For Ti (hcp), the pressure is varied until the mean nearest-neighbour distance is within 0.0020 Å of 2.8453 Å. The runs use optB88-vdW in VASP. Results can be obtained for 0, 1.5, 3 and 4.5 GPa, and for no setting in between or beyond.

Starting at 0 GPa, the result is 2.8567 Å. The last result is too high. Given that pressure usually brings the atoms closer together, the search moves to 1.5 GPa. This setting yields 2.8450 Å. This run is within the tolerance. No further settings are tried. From interpolation between the calculated points, 2.8453 Å corresponds to roughly 1.46 GPa.